Question: at which strain along [100] under uniaxial stress does the density of SrFePt (Imma) reach 10.172 g/cm³, within 0.008 g/cm³? Calculations with PBEsol in VASP answer it. Only the following settings are available: -2.4, -1.2, 0, +1.2 and +2.4 %.

A first calculation at 0 % yields 10.091 g/cm³. Because stretching a crystal usually lowers its density and the current value is too low, the next setting to try is −2.4 %. This yields 10.175 g/cm³. That meets the tolerance, and the search stops after two runs. By interpolation, the value would be exactly 10.172 g/cm³ at about −2.31 %.